r2SCAN+rVV10 calculations in the unnamed plane-wave code are used to identify, among 13 crystals that contain tantalum, a crystal whose maximum zone-centre phonon frequency without LO shift equals 415 cm⁻¹ within 30 cm⁻¹. One candidate is calculated at a time. For every candidate, the mean atomic mass is already available and is listed below.

| candidate | structure | mean atomic mass (u) |
|---|---|---|
| TaCo2Ru | P4/mmm | 100.0 |
| TaSbC2 | R3m | 81.7 |
| TaNbP2 | P-6m2 | 84.0 |
| TaS2 | P6_3/mmc | 81.7 |
| TaInPb2O6 | P4/mmm | 80.6 |
| TaAlPb2O6 | Fm-3m | 71.8 |
| TaInGe2O6 | P4/mmm | 53.7 |
| YTaPb2O6 | Amm2 | 78.0 |
| TaB2 | P6_3/mmc | 67.5 |
| TaNbAl2Pb4O12 | I4/mmm | 67.4 |
| Sr4TaNbAl2O12 | I4/mmm | 43.5 |
| Ca2TaBiO6 | P4/mmm | 56.6 |
| TaSe2 | P6_3/mmc | 113.0 |

Candidates are selected on the basis that, for crystals that contain tantalum, earlier results mostly link a higher mean atomic mass with a lower maximum zone-centre phonon frequency without LO shift.

Sr4TaNbAl2O12 is calculated first and gives 979 cm⁻¹. The value exceeds the target, so a candidate with a higher mean atomic mass is chosen. For TaNbP2 (84.0 u), 403 cm⁻¹ is obtained. This crystal is therefore the one sought, and the search was ended after two runs.